Target: a lattice parameter a of 3.1437 Å (tolerance 0.0040 Å) for ZrTaSiC (R3m), adjusted through the pressure. Method: PET-OMAD-S, UPET. Calculations are available only at 0, 4, 8 and 16 GPa.

At 16 GPa, the first calculation yields 3.0825 Å. The result is too low. The side of the next step is fixed by the fact that pressure usually shortens the lattice parameters, and the run at 4 GPa gave 3.1464 Å. This is within the tolerance, and the search ends after two runs. An interpolation between the runs gives about 4.51 GPa as the setting for exactly 3.1437 Å.